This search asks which pressure gives PtSi (Pnma) a lattice parameter c of 5.923 Å, within 0.006 Å. The calculations are done with PET-MAD-S 1.6 in UPET 0.3.1. Runs can be done at 0, 3, 6 and 12 GPa, but not at any setting in between or beyond.

The search begins at 0 GPa, with a result of 5.953 Å. The value we have is too high, and we know that pressure usually shortens the lattice parameters. That points us to 3 GPa. This run gives 5.922 Å. That falls close enough to 5.923 Å, and the search is done.